Finding the biaxial strain in the (0001) plane that gives K2TaNbO6 (R3m) the wanted band gap

The aim here is to find the biaxial strain in the (0001) plane at which K2TaNbO6 (R3m) has a band gap of 3.499 eV, within 0.005 eV. The calculations use HSE06 in VASP. These calculations start from structures that were relaxed with LDA beforehand. Runs exist for -2.25, -1.5, -0.75 and 0 % and for no other settings.

Starting at 0 %, we get 3.591 eV.

An extreme setting was tried first. The value there is too high. Only one direction is left open. Setting -0.75 % is run next. It yields 3.544 eV.

From the last two runs, a linear estimate gives roughly -1.47 %. The next run is at -1.5 %, the nearest available, and gives 3.539 eV.

Since the last step helped but not enough, we push on to -2.25 %, which gives 3.496 eV.

That counts as a match for the target, and the search ends here after four runs.